The question is this. At which share of Te replaced by S does the band gap of ScSbTeSe2 (single layer) reach 0.840 eV, within 0.030 eV? We answer it with calculations using LDA in CP2K. Before these calculations, each structure had been relaxed with PBEsol. The choice is restricted. Runs are possible at 0, 25, 50, 75 and 100 %, and not at values in between.

The search begins at 50 %, and this run gives 0.911 eV. Too high. Since one run gives no direction, the next run is at 75 %, and it yields 1.169 eV.

The last change went the wrong way. The next setting, 25 %, lies on the other side and yields 0.821 eV. We are now within the tolerance, and the search is complete. The runs can also be interpolated. This gives about 30.3 % as the setting for exactly 0.840 eV.